## A target shear modulus among crystals of three elements

The aim here is to find, among 11 crystals of three elements, one with a shear modulus of 15 GPa to within 3 GPa. Each candidate is calculated in turn using MACE-MPA-0 in MACE. For reference, the following table lists the volume per atom of each candidate, taken from earlier calculations.

```
candidate	volume per atom (Å³)
Pb7Se5S2 (R-3m)	29.363
VMo3N4 (P-3m1)	9.726
ZrCrN2 (P4/mmm)	10.734
Mg4ZnSe5 (C2/m)	20.536
MgCu2Si (P6_3/mmc)	14.358
Y4P2Se3 (P-6m2)	27.379
CeY2H9 (P-3m1)	9.066
Rb4SeS4 (P-43m)	35.840
Fe5CuRh4 (P4/m)	13.469
BaRuO3 (cubic perovskite)	13.419
Al2PN (P3m1)	15.199
```

Earlier work on crystals of three elements suggests a helpful rule for them: where the volume per atom is larger, the shear modulus is mostly lower. This guides the choice. The search opens with Fe5CuRh4, and its shear modulus is 47 GPa. With the result above the target, we try Mg4ZnSe5, whose volume per atom of 20.536 Å³ is larger. Its result is 40 GPa. The last result is too high, which points to a crystal with a larger volume per atom. For Y4P2Se3, with 27.379 Å³, we get 16 GPa. This crystal fits the target of 15 GPa, which ends the search.